# Searching crystals of space group Pnma for a chosen transverse speed of sound

The task is to find, among 11 crystals of space group Pnma, a crystal whose transverse speed of sound is 1.8 km/s, to within 0.1 km/s. Each candidate is calculated in turn with r2SCAN in the unnamed code.

For each candidate, the mean nearest-neighbour distance is known from earlier calculations:

```
candidate  mean nearest-neighbour distance (Å)
NiSi                                    2.2635
TlAgTe                                  2.9986
PdGe                                    2.4948
Sc2O3                                   2.0926
PtSi                                    2.4172
GaIr                                    2.5210
NaMgF3                                  2.0385
GdScO3                                  2.1265
BaZrTe3                                 3.0151
Y2O3                                    2.2653
PdSi                                    2.4347
```

For crystals of space group Pnma, a larger mean nearest-neighbour distance has mostly gone together with a lower transverse speed of sound in earlier results. We use this to decide which candidate to try.

1. The first candidate is NaMgF3, with a transverse speed of sound of 3.9 km/s.
2. This is too high, so a crystal with a larger mean nearest-neighbour distance comes next: GaIr, with 2.5210 Å. It gives 1.8 km/s.

That is close enough to 1.8 km/s, and the search ends with this crystal.